Finding the strain along [100] under uniaxial stress that gives Pd5PtSiGe2 (Pm) a chosen mean nearest-neighbour distance

Using PBE in VASP 6.6.1, we determine the strain along [100] under uniaxial stress at which Pd5PtSiGe2 (Pm) attains a mean nearest-neighbour distance of 2.4977 Å, to within 0.0007 Å. We compute this quantity only at -2, -1, 0, +1 and +2 %.

Starting at 0 %, we obtain a value of 2.4998 Å. The value so far is too high. Since stretching a crystal usually moves its atoms apart, the next run uses −2 %, which gives 2.4917 Å. With the target between the values at −2 % and 0 %, the next run goes to −1 %. It yields 2.4965 Å. No setting meets the tolerance. The target of 2.4977 Å lies between the results for the neighbouring settings −1 % and 0 %, but neither falls close enough. The closest is −1 %, with 2.4965 Å, and a straight line between the two results reaches the target at about −0.6 %.